We have 14 crystals that contain germanium and want the one whose elastic constant C11 is 71 GPa, give or take 10 GPa. Each candidate is calculated separately with PET-OMat-S in UPET. The volume per atom of every candidate is available from previous calculations, listed below.

```
candidate,volume per atom (Å³)
Hf3Ti2Ge3 (P6_3/mcm),17.76
Fe6PtGe (P4/mmm),12.46
CaSc2GeO6 (Fm-3m),13.64
BeCu2GeTe4 (I-4),26.16
VSiGe (I4mm),13.87
Zr10Ge7 (P-31m),19.67
ZrPtGe (half-Heusler),19.90
La2Zn3Ni4Ge3 (P6/mmm),16.73
NiPtGe (I-4m2),15.44
Ca4GeBr4 (P-43m),36.25
Si3Ge3N8 (R3),10.68
HfCo6SiGe5 (P6mm),13.00
Si7GeC8 (P3m1),10.70
MnCo2RuGe2 (P-3m1),12.67
```

For crystals that contain germanium, previous results suggest that the volume per atom and the elastic constant C11 tend to move in opposite directions. So a candidate with a larger volume per atom is likely to have a lower elastic constant C11.

Starting with Si7GeC8, the result is 466 GPa. That is too high, so the next candidate should have a larger volume per atom: Ca4GeBr4, with 36.25 Å³. It gives 40 GPa. That is too low, so the next candidate should have a smaller volume per atom: BeCu2GeTe4, with 26.16 Å³. It gives 73 GPa. So this crystal is the one, found after three runs.